## AlPd (CsCl type): the pressure at which a target lattice parameter a is reached

The lattice parameter a of AlPd (CsCl type) is to be brought to 2.96 Å, within 0.01 Å, by choice of the pressure. Runs at several settings are calculated with r2SCAN in VASP. Runs can be performed at the following settings only: 0, 5, 10 and 20 GPa.

The first run is made at 0 GPa, and 3.05 Å is obtained.

Because pressure usually shortens the lattice parameters, a value that is too high indicates on which side the next setting should lie. The setting 5 GPa was taken and yielded 3.02 Å.

Since the last step was in the right direction but too small, 10 GPa is calculated next, yielding 3.00 Å.

A straight line through the last two runs reaches the target at about 20.0 GPa. The nearest available setting, 20 GPa, gives 2.96 Å.

The result lies close enough to the target, and no further runs are needed. In total, four runs were made.